**Screening crystals of space group R3m for a target Debye temperature**

The goal is a Debye temperature of 573.7 K, within 20.0 K, among 14 crystals of space group R3m. The candidates are calculated one by one with MACE-MPA-0 in MACE 0.3.16. The table below collects the volume per atom for every candidate, taken from earlier calculations.

| candidate | volume per atom (Å³) |
|---|---|
| Zn6CdTe5Se2 | 28.970 |
| Zn2Pb3SeS4 | 25.908 |
| GaInAs2 | 26.828 |
| Al5As2P2N | 19.573 |
| Zr2AuRhSn2 | 22.256 |
| Si7Ge3 | 21.240 |
| HfTi2V2N5 | 9.723 |
| HfV4CN4 | 9.410 |
| HfTiWC | 15.129 |
| Ga5As4P | 23.055 |
| ScZnInO4 | 13.096 |
| ZrHf2Cr2N5 | 10.596 |
| GaTlP2 | 24.167 |
| AlAgTe2 | 31.955 |

Earlier results for crystals of space group R3m show that those with a larger volume per atom mostly have a lower Debye temperature, and this guides which candidate to try next.

1. The search begins with Zn6CdTe5Se2, at 206.0 K.
2. Below target. A candidate with a smaller volume per atom is taken: ZrHf2Cr2N5, volume per atom = 10.596 Å³, giving 516.8 K.
3. Because the result is too low, we choose HfV4CN4 next, whose volume per atom of 9.410 Å³ is smaller. Its value is 583.7 K.

That matches the target of 573.7 K closely enough, and this crystal is the one the search was after.